Determination of the strain along [100] under uniaxial stress at which YHfCoNi (Pmc2_1) attains a prescribed mean nearest-neighbour distance

Calculations with PBEsol, performed in VASP, are used to find the strain along [100] under uniaxial stress that brings the mean nearest-neighbour distance of YHfCoNi (Pmc2_1) to 2.599 Å within 0.001 Å. The set of settings for which runs are possible is limited to 0, +0.8, +1.6 and +2.4 %.

Starting at 0 %, the calculation yields 2.582 Å. Because stretching a crystal usually moves its atoms apart, and the current value is too low, the search was moved to +0.8 %. There, 2.588 Å was obtained. A linear estimate from the last two runs places the target at about +2.27 %. The calculation is therefore performed at +2.4 %, the closest available setting, and yields 2.599 Å. This is within the tolerance of the target, 2.599 Å, and the search was ended after three runs.